Calculations with PBEsol in CP2K are used to locate the pressure at which the minimum direct gap of W3MoSe8 (Pmm2) equals 0.81 eV to within 0.01 eV. The structures had been relaxed with PBE+D3(BJ) before these calculations. Runs are available only at 0, 1.5, 3 and 6 GPa.

We begin at 0 GPa and obtain 1.00 eV. With the first run at an end of the range and its result too high, the remaining candidates lie on one side. 3 GPa is run next and gives 0.89 eV. From the last two runs, a straight line places the target at roughly 5.2 GPa, so the nearest available setting, 6 GPa, is run next and gives 0.81 eV. The search is complete after three runs, since this value is within the tolerance.